**Which pressure gives Ni3Sn2S2 (R-3m) the density we want?**

The task is to find the pressure at which Ni3Sn2S2 (R-3m) has a density of 7.024 g/cm³, within 0.030 g/cm³. I use PBE in SIESTA for the calculations. You can choose among 0, 2.5, 5 and 7.5 GPa, since these are the settings at which runs can be done.

The first calculation is at 0 GPa. It gives 6.820 g/cm³.
The current result is too low. I use the fact that pressure raises the density to choose the side, and run 2.5 GPa. The result is 7.011 g/cm³.
That is close enough to 7.024 g/cm³, and the search ends.